For InF3 (R-3c), the mean nearest-neighbour distance depends on the thickness of a film with (11-20) faces. The aim is to find the setting that gives 2.022 Å within a tolerance of 0.002 Å, and PBEsol calculations in the unnamed code are used for this. Only a limited set of settings is available for the calculations, namely 5.4, 8.1, 10.8 and 13.5 Å.

At 5.4 Å, the calculation yields 2.002 Å.

A result that is too low was obtained at the extreme setting used first. Hence only the settings on the remaining side need be considered. With 8.1 Å, the value 2.023 Å is found. The result agrees with the target within the tolerance, so the search is stopped after two runs.